Using PBE in VASP, I calculate the surface energy of 9 films with (001) faces that contain tin one by one until one comes to 0.560 J/m², within 0.030 J/m².

From earlier calculations I already know the mean nearest-neighbour distance of every candidate:

| candidate | crystal structure | film | mean nearest-neighbour distance (Å) |
|---|---|---|---|
| Ag3Sn(001) | Pmmn | 10.5 Å | 2.927 |
| Ni3Sn4(001) | C2/m | 15.3 Å | 2.586 |
| In2AuSn2(001) | C2/m | 12.7 Å | 2.975 |
| SnSb(001) | rock salt | 12.4 Å | 2.980 |
| SnSe(001) | rock salt | 12.1 Å | 2.767 |
| PtSn4(001) | Ccce | 9.8 Å | 2.725 |
| NiCu2Sn(001) | Cmcm | 8.7 Å | 2.591 |
| SrSnO3(001) | Pnma | 5.8 Å | 2.096 |
| CdSnO3(001) | C2/m | 14.4 Å | 2.083 |

In earlier results for films with (001) faces that contain tin, the mean nearest-neighbour distance and the surface energy mostly move in opposite directions: a larger mean nearest-neighbour distance usually means a lower surface energy. I let this guide the search.

1. I start with SnSe(001). The calculation gives 0.103 J/m².
2. This is too low, so I take a crystal with a smaller mean nearest-neighbour distance next: SrSnO3(001), whose mean nearest-neighbour distance is 2.096 Å. It gives 0.911 J/m².
3. This is too high, so I take a crystal with a larger mean nearest-neighbour distance next: NiCu2Sn(001), whose mean nearest-neighbour distance is 2.591 Å. It gives 0.980 J/m².
4. This does not follow the rule of thumb: the result for NiCu2Sn(001) is further from the target. So mean nearest-neighbour distance is not everything, and the search goes on. I need a lower value, so I go to a crystal with a larger mean nearest-neighbour distance. For PtSn4(001), with 2.725 Å, I get 0.589 J/m².

So this crystal is the one I wanted, and I stop here.